Aim: the biaxial strain in the (0001) plane that brings the density of Ti5Al2C3 (R-3m) to 4.23 g/cm³, within 0.01 g/cm³. Method: PET-MAD-S 1.6 in UPET 0.3.1. The set of settings I can compute is fixed to -1.5, 0, +1.5 and +3 %, and no other setting can be checked.

My first calculation is at 0 %, with a result of 4.14 g/cm³. The result so far is too low. Since stretching a crystal usually lowers its density, I move to -1.5 %, which gives 4.23 g/cm³. That meets the target of 4.23 g/cm³ within the tolerance, and the search ends after two runs.